The task is to locate the biaxial strain in the (001) plane at which Mn5Pt2Re (P4/mmm) reaches a maximum atomic spin moment of 2.776 μB, with a tolerance of 0.020 μB. Calculations were done with LDA in the unnamed plane-wave code. Prior to the calculations, each structure was relaxed with PBE. Runs are available only at -3, -1.5, 0, +1.5 and +3 %.

At −3 %, the starting point, the result is 2.619 μB. Run one was made at the end of the range and returned too low a value. That leaves settings on one side only. 0 % comes next and gives 2.827 μB.

Between −3 % and 0 % the target is crossed. A run at −1.5 % gives 2.735 μB. The search ends without a match. The target of 2.776 μB lies between the results for −1.5 % and 0 %, two neighbouring settings, but neither is within tolerance. The closest is −1.5 %, with 2.735 μB. A straight line between the two results reaches the target at about −0.8 %.

Below is the complete list of runs, kept in the order they were performed.

\begin{tabular}{lr}
\hline
strain (\%) & max. spin moment of an atom (μB) \\
\hline
-3 & 2.619 \\
0 & 2.827 \\
-1.5 & 2.735 \\
\hline
\end{tabular}